### Matching a wanted minimum direct gap within a set of crystals that contain zinc

The task is to find a crystal with a minimum direct gap of 1.27 eV, within 0.10 eV. There are 13 crystals that contain zinc to choose from. We calculate them one by one with HSE06 in the unnamed code. Before these calculations, all structures had been relaxed with PBEsol. The table gives the known mean atomic mass of each candidate.

| candidate | structure | mean atomic mass (u) |
|---|---|---|
| MgZnGe2O6 | R3 | 33 |
| ZnSn5O6 | Cm | 63 |
| Zn2CdO3 | Imm2 | 49 |
| ScZn2Te3Cl | P-6m2 | 85 |
| MgZn4S5 | R3m | 45 |
| MgZnO2 | Cmmm | 30 |
| ZnCd3HgS5 | Cm | 76 |
| NaScZn4As4 | P2/m | 63 |
| ZnAu2O4 | I4_1/amd | 75 |
| MgZn3S4 | P3m1 | 44 |
| ZnSiSbP | I2_12_12_1 | 62 |
| MgZn2O3 | Imm2 | 34 |
| ZnCdO2 | R3m | 52 |

We choose the next candidate with a rule from earlier results. For crystals that contain zinc, the minimum direct gap is mostly smaller when the mean atomic mass is higher. First we calculate ZnAu2O4. Its minimum direct gap is 3.19 eV. This lies above the target. So we move to a higher mean atomic mass. ScZn2Te3Cl has 85 u and gives 1.20 eV. With this crystal the search is complete.